### The density of SrC2S2N2 (C2/c) as a function of biaxial strain in the (001) plane

At which biaxial strain in the (001) plane does the density of SrC2S2N2 (C2/c) come to 2.589 g/cm³, within 0.005 g/cm³? We answer this with calculations using r2SCAN in VASP 6.6.1. The settings available for the runs were -3, -2, -1 and 0 %, and no others.

The search begins at 0 %, with a result of 2.519 g/cm³. The value so far is too low. Since stretching a crystal usually lowers its density, the next setting should lie on the side that corrects this, so we try −1 %, which gives 2.554 g/cm³. The straight line through the last two points meets the target at roughly −2.0 %. At −2 %, the closest available setting, the result is 2.588 g/cm³. Since the result now agrees with the target within the tolerance, no further runs are needed.

The runs discussed so far are summarised below in the order in which they were performed.

\begin{tabular}{lr}
\hline
strain (\%) & density (g/cm³) \\
\hline
0 & 2.519 \\
-1 & 2.554 \\
-2 & 2.588 \\
\hline
\end{tabular}